The aim was to find the pressure that brings the maximum zone-centre phonon frequency without LO shift of Mg2AsBr (R3m) to 366 cm⁻¹, within a tolerance of 2 cm⁻¹, on the basis of PET-OMat-S calculations carried out in UPET 0.3.1. Runs can be carried out only at 0, 2, 4, 6 and 8 GPa, with no intermediate settings.

A first calculation at 2 GPa gives a value of 334 cm⁻¹. With the value below the target and only one point available, we added a run at 0 GPa, which yields 332 cm⁻¹. The value moved away from the target. Going in the opposite direction, to 6 GPa, gives 360 cm⁻¹. According to a linear estimate from the last two runs, the target is reached at about 7.3 GPa. At 8 GPa, the closest available setting, we find 370 cm⁻¹. The target of 366 cm⁻¹ lies between the results for the neighbouring settings 6 GPa and 8 GPa, but neither result is within the tolerance. The closer of the two is 8 GPa, with 370 cm⁻¹, and a straight line between the two results reaches the target at about 7.2 GPa.

Each of the runs mentioned above appears in the table below, which preserves the order of execution.

| pressure (GPa) | max. phonon at Γ, no LO shift (cm⁻¹) |
|---|---|
| 2 | 334 |
| 0 | 332 |
| 6 | 360 |
| 8 | 370 |